## Crystals of space group I4mm that contain platinum: looking for a chosen elastic constant C13

Among 10 crystals of space group I4mm that contain platinum, we want one whose elastic constant C13 comes to 146.5 GPa, within 3.0 GPa. Calculations run one candidate at a time with PET-OMat-S in UPET.

Below is the mean nearest-neighbour distance of each candidate, as found in earlier calculations.

```
candidate	mean nearest-neighbour distance (Å)
AlNiPt	2.4998
LaNiPtSi2	2.5336
Fe2Ni2Pt	2.5302
Fe2Co2Pt3	2.5648
FeNiPt	2.5035
NaPtGe3	2.6558
AlCuPt	2.5835
Al4CoNiPt2	2.5365
FeNi3Pt	2.5205
CoCuPt	2.5591
```

For crystals of space group I4mm that contain platinum, earlier calculations suggest that the mean nearest-neighbour distance and the elastic constant C13 tend to move in opposite directions: a larger mean nearest-neighbour distance mostly means a lower elastic constant C13. That guides which candidate to try.

To start, we calculate Fe2Ni2Pt and get 151.2 GPa.

The value lies above the target, and Al4CoNiPt2, whose mean nearest-neighbour distance of 2.5365 Å is larger, is tried next. The result is 158.8 GPa.

The result for Al4CoNiPt2 moved away from the target, against the rule of thumb, so the mean nearest-neighbour distance is clearly not all that counts. We carry on with the search. Being too high, this points towards a larger mean nearest-neighbour distance. The candidate Fe2Co2Pt3, with a mean nearest-neighbour distance of 2.5648 Å, gives 166.4 GPa.

The step to Fe2Co2Pt3 went against expectations and away from the target. The mean nearest-neighbour distance alone does not decide the outcome, and we continue from here. Being too high, this points towards a larger mean nearest-neighbour distance. The candidate AlCuPt, with a mean nearest-neighbour distance of 2.5835 Å, gives 145.9 GPa.

This crystal meets the requirement, which finishes the search after four runs.